# Biaxial strain in the (0001) plane as a handle on the volume per atom of MgZn3O4 (P3m1)

Here's a search for the biaxial strain in the (0001) plane at which MgZn3O4 (P3m1) has a volume per atom of 11.349 Å³ (tolerance 0.020 Å³). All runs are PET-OMAD-S+D3(BJ), done in UPET. We can only run at -2.4, -1.2, 0, +1.2 and +2.4 %, which means the closest match among those is the best we can report.

I started at 0 % and got 11.613 Å³. The value so far is too high. Since stretching a crystal usually gives it more volume, the next setting to try is -2.4 %, which gave 11.345 Å³. That sits within the tolerance of the target, so no further runs are needed. Total: two runs. For exactly 11.349 Å³, interpolation between runs gives a setting of about -2.36 %.